This section looks for the strain along [110] under uniaxial stress that brings the transverse strain of ZnO (zinc blende) to −0.95 % within 0.09 %. Each run is a PBE calculation in SIESTA. The settings we are able to run are -2.4, -1.2, +1.2 and +2.4 %, and no others.

We start at +1.2 % and get −0.48 %. We know that a crystal that is stretched in one direction usually shrinks across it. With the current value too high, that points towards +2.4 %, and the run there gives −0.90 %. This is within the tolerance of the target, so the search stops here.